Searching crystals that contain calcium for a target effective electron mass

Goal: find among 12 crystals that contain calcium one with an effective electron mass of 0.394 mₑ within 0.010 mₑ. Candidates are calculated one after another using WC in FLEUR MaX-R8.1. The crystal structures were relaxed beforehand with PBEsol.

Known band gaps from earlier calculations, listed by candidate:

```
candidate                  band gap (eV)
Ca2AsCl (R-3m)                       1.2
CaBe2P2 (P-3m1)                      0.6
CaPbSe2 (R-3m)                       1.3
CaTiO3 (cubic perovskite)            1.9
CaAgTeF (P4/nmm)                     1.3
CaPb3Se2S2 (R-3m)                    0.6
CaZnSe2 (P3m1)                       1.3
KCaZrTaO6 (F-43m)                    2.7
CaZr2SnO6 (P4/mmm)                   2.6
BaCa2S3 (P-3m1)                      1.9
CaS (rock salt)                      2.2
Ca2BiCl (P3m1)                       1.0
```

Among crystals that contain calcium, a larger band gap mostly goes with a larger effective electron mass. This is known from earlier results. The search uses it to pick candidates.

Starting candidate: CaPbSe2, with 0.195 mₑ.

The result is below the target. CaS has a larger band gap (2.2 eV) and is tried next. It gives 0.399 mₑ.

This crystal fits. The search is complete after two runs.